Effect of thickness of a film with (010) faces on the mean nearest-neighbour distance of WMoSi4 (Pmmn)

At what thickness of a film with (010) faces does the mean nearest-neighbour distance of WMoSi4 (Pmmn) come to 2.561 Å, within 0.003 Å? Calculations with PET-OMat-S in UPET answer this. The computed data cover only the settings 3.9, 7.9, 11.8 and 15.7 Å.

The first run, at 7.9 Å, gives 2.547 Å. The value is too low, and one run does not show which way to go, so 11.8 Å is tried next: 2.562 Å. As this lies within the tolerance, no further runs are needed. The search took two runs.